### Searching crystals of three elements for a target minimum direct gap

Which of 9 crystals of three elements has a minimum direct gap of 5.045 eV, within 0.200 eV? The minimum direct gap is calculated with rev-vdW-DF2 in CP2K for one candidate at a time. The structures entering these calculations are those obtained earlier by relaxation with PBEsol.

The candidates and their known mean atomic masses are as follows.

```
candidate	mean atomic mass (u)
LaTaO4 (P2_1/c)	64
GeSnTe2 (Cm)	112
HfSiC2 (P3m1)	58
Si3GeO8 (Cmmm)	24
YAlO3 (R-3c)	33
Si2SnO6 (C2)	30
Ba3In2O6 (I4/mmm)	67
AlBP2 (P3m1)	25
YClO (P4/nmm)	47
```

Earlier results for crystals of three elements show that those with a higher mean atomic mass mostly have a smaller minimum direct gap. This relation guides the choice among the candidates. The search starts with LaTaO4, which gives 3.649 eV. Too low a result calls for a lower mean atomic mass. The choice falls on YClO, whose mean atomic mass is 47 u, and it gives 5.120 eV. With this result the search is complete after two runs, and this crystal is the one sought.